Calculations with MACE-MPA-0 in MACE 0.3.16 are made, candidate by candidate, to find which of 15 crystals of space group P4_2/mnm reaches a density of 7.70 g/cm³ within 0.20 g/cm³.

Each candidate is listed below with its known mean atomic mass.

```
candidate  mean atomic mass (u)
BeO                        12.5
CdO                        64.2
GeO2                       34.9
Ga3Fe                      66.3
CdBi2O6                    69.6
TiO2                       26.6
ZrO2                       41.1
NbNi4P2                    55.7
HgBi2O6                    79.4
AsO2                       35.6
Ga3Ir                     100.3
ZnBi2O6                    64.4
MgAs2O6                    30.0
CuF2                       33.8
Cr2TeO6                    36.4
```

The choice is guided by earlier results for crystals of space group P4_2/mnm, in which a higher mean atomic mass mostly came with a higher density. The search starts with CuF2, which gives 4.79 g/cm³. A higher mean atomic mass is sought because the last value is too low. The candidate CdBi2O6 (69.6 u) is taken and gives 7.87 g/cm³. The crystal sought is thereby found, and no further candidates are examined.